Searching crystals of space group P4/nmm for a chosen Debye temperature

Out of 12 crystals of space group P4/nmm, which one comes to a Debye temperature of 632 K, within 20 K? We check the candidates one after another with MACE-MPA-0 in MACE 0.3.16.

To guide the search, the mean atomic mass of each candidate is listed below:

\begin{tabular}{lr}
\hline
candidate & mean atomic mass (u) \\
\hline
La4BiSbO4 & 95.0 \\
NaGaSi & 40.3 \\
CoCu & 61.2 \\
In2AsP & 83.9 \\
ZrSiSe & 66.1 \\
BaMgGa & 77.1 \\
TiVN & 37.6 \\
ZrSiS & 50.5 \\
TiPdSi & 60.8 \\
Ta4Co2WMo & 140.2 \\
ZrSiO & 45.1 \\
CaScSi & 37.7 \\
\hline
\end{tabular}

Among crystals of space group P4/nmm, a higher mean atomic mass has mostly gone together with a lower Debye temperature in earlier results. That helps decide which candidate to try.

1. Our first calculation, for TiVN, gives 681 K.
2. That is too high, so the next pick has a higher mean atomic mass: ZrSiO, at 45.1 u. It gives 622 K.

So this is the crystal we set out to find, and it took two runs to get there.